### Selecting among crystals of four elements a crystal with a prescribed minimum direct gap

Using mBJ in VASP 6.6.1, the minimum direct gap is calculated for one candidate after another, in order to find which of 11 crystals of four elements reaches 4.61 eV within 0.10 eV. All calculations use crystal structures that had previously been relaxed with PBE.

The candidates are listed below together with their known mean atomic mass.

```
candidate           mean atomic mass (u)
ZnSn2PbO6 (Cm)                      60.6
ScAlGa2N4 (R3m)                     33.4
Sc2Al2InN5 (C2/m)                   32.9
Si4GeSnN8 (Pm)                      29.7
Si2GeSn3Se12 (P1)                   79.6
Pb4BiSb3O14 (R-3m)                  74.0
Mg3Zn4CdS8 (Pm)                     44.0
AlGaN2O8 (C2)                       21.1
ScAlGa2N4 (Pm)                      33.4
Li2SbOF5 (P3_1)                     27.4
CaSnB2O6 (R-3)                      27.6
```

The choice is guided by earlier results for crystals of four elements: where the mean atomic mass is higher, the minimum direct gap mostly takes a smaller value.

The first candidate is Mg3Zn4CdS8, whose minimum direct gap comes out as 3.73 eV. As the value falls short of the target, the next candidate should have a lower mean atomic mass. This is Sc2Al2InN5, at 32.9 u, which gives 2.42 eV. The value for Sc2Al2InN5 departs from the target, contrary to expectation from the mean atomic mass. Other factors evidently play a part. The search proceeds. Since the value is too low, a candidate with a lower mean atomic mass is chosen, namely AlGaN2O8 (21.1 u). The calculation gives 6.92 eV. The last two results suggest, by a linear estimate, a mean atomic mass of about 27.2 u. Li2SbOF5 is closest among those left, at 27.4 u. It yields 4.60 eV. The result matches the target of 4.61 eV within the tolerance, so this crystal is the one looked for, found after four runs.